## Determination of the strain along [1-100] under uniaxial stress that sets the mean nearest-neighbour distance of InSb (wurtzite)

For InSb (wurtzite), the strain along [1-100] under uniaxial stress is varied until the mean nearest-neighbour distance equals 2.867 Å within 0.001 Å. Each run uses SevenNet-0 in SevenNet. The available settings are restricted to -0.8, 0, +0.8 and +1.6 %.

The first run, at +0.8 %, gives 2.875 Å. The current value is too high. Since stretching a crystal usually moves its atoms apart, the next run moves to −0.8 %, which gives 2.867 Å. With this result inside the tolerance of the target, the search is complete.